We want to know at which shear strain between [110] and [001] the mean nearest-neighbour distance of Ti4Co7Ge6 (Im-3m) comes to 2.431 Å, give or take 0.002 Å. The calculations were done with MACE-MPA-0 in MACE. I should say that runs are possible at 0, +2.25, +4.5 and +6.75 % and at nothing in between.

Starting at 0 %, the result was 2.469 Å. Next comes +2.25 %, with a result of 2.457 Å. The reason for this choice is that the first run, at an end of the available settings, gave a value that was too high, which leaves only one side open. A straight line through the last two runs reaches the target at about +7.1 %. The nearest setting available is +6.75 %, which gave 2.432 Å. That meets the target within the tolerance, so there was no need to go further. In all, the search used three runs.